**Finding the biaxial strain in the (001) plane that gives Sc3InN4 (C2/m) a chosen volume per atom**

At which biaxial strain in the (001) plane does the volume per atom of Sc3InN4 (C2/m) reach 12.03 Å³, within 0.02 Å³? We answer this with PBE calculations in VASP 6.6.1. The setting must come from the list 0, +0.75, +1.5 and +2.25 %, as these are the only values at which a run is possible.

A first calculation at 0 % returns 11.92 Å³.
So far the value is too low. Given that stretching a crystal usually gives it more volume, the search turns to +0.75 %, where the calculation yields 12.04 Å³.
Here the result reaches the target of 12.03 Å³ within the tolerance, and the search ends.
Interpolating between the runs, we expect exactly 12.03 Å³ at about +0.688 %.